In this exercise, the transverse speed of sound of 16 crystals of three elements is calculated one at a time with PET-OMat-S in UPET until one comes within 0.10 km/s of 2.02 km/s.

For each candidate, the mean nearest-neighbour distance was obtained in earlier calculations. The values are collected here.

| candidate | structure | mean nearest-neighbour distance (Å) |
|---|---|---|
| Ni7IrSi4 | P-3m1 | 2.34 |
| YCo6Ge6 | P6/mmm | 2.46 |
| Ta5Al2C3 | R-3m | 2.32 |
| Ti2Nb3N5 | I4/mmm | 2.15 |
| Ga3AlAs4 | Pm-3m | 2.68 |
| CoNiCu2 | Cmmm | 2.48 |
| TaNbRu2 | P4/mmm | 2.72 |
| HfTa2C3 | Immm | 2.25 |
| Sc2BiP | R-3m | 2.74 |
| Ga2AsP | R-3m | 2.60 |
| CsAlO2 | Fd-3m | 2.18 |
| Si4GeC3 | P-43m | 2.00 |
| ZnCdBi4 | F222 | 2.89 |
| WMoSi4 | Cmmm | 2.61 |
| Nb5CN4 | I4/m | 2.18 |
| PdPt3Si4 | Cc | 2.44 |

The choice is guided by earlier results for crystals of three elements, where a lower transverse speed of sound is mostly found together with a larger mean nearest-neighbour distance. The first candidate is HfTa2C3, with a transverse speed of sound of 3.72 km/s. Too high. A larger mean nearest-neighbour distance is needed, so Ga2AsP (2.60 Å) is next, giving 2.33 km/s. A straight line through the last two results puts the target at a mean nearest-neighbour distance of about 2.68 Å. Among the candidates left, Ga3AlAs4 comes nearest (2.68 Å), and it gives 2.15 km/s. The last two results, joined by a straight line, point to a mean nearest-neighbour distance of about 2.74 Å. Of those left, Sc2BiP with 2.74 Å is nearest. It yields 1.98 km/s. Since the result lies within the tolerance, the search is over and this crystal is the one sought.